Screening crystals that contain selenium by band gap

The question is which of these 8 crystals that contain selenium has a band gap of 1.118 eV, within 0.050 eV. The band gap is calculated with HSE06@PBE in GPAW, one candidate at a time. All geometries come from an earlier relaxation with PBE+D3(BJ). The table below gives the known mean atomic mass of each candidate.

| candidate | structure | mean atomic mass (u) |
|---|---|---|
| Sb8Te3Se2S7 | Pm | 86.96 |
| Hf4SeS7 | P3m1 | 84.78 |
| SnSeS | Pm | 76.58 |
| HfSn2Se6 | C2/m | 98.86 |
| Bi4Se3S3 | C2/m | 116.90 |
| GaInSe2 | Pmn2_1 | 85.62 |
| AlGaIn4Se3S3 | Cm | 74.09 |
| ZnSe | zinc blende | 72.18 |

Among crystals that contain selenium, a higher mean atomic mass has mostly gone with a smaller band gap in earlier results, so the next candidate is chosen accordingly.

The first candidate is Hf4SeS7, with a band gap of 1.582 eV.

Too high. The next candidate is HfSn2Se6, whose mean atomic mass is higher at 98.86 u, and it gives 0.682 eV.

A linear estimate from the last two points places the target near a mean atomic mass of 92.04 u. The nearest candidate left is Sb8Te3Se2S7 (86.96 u), which gives 0.924 eV.

Too low. The next candidate is GaInSe2, whose mean atomic mass is lower at 85.62 u, and it gives 1.131 eV.

That is within the tolerance, so this crystal is the one being looked for.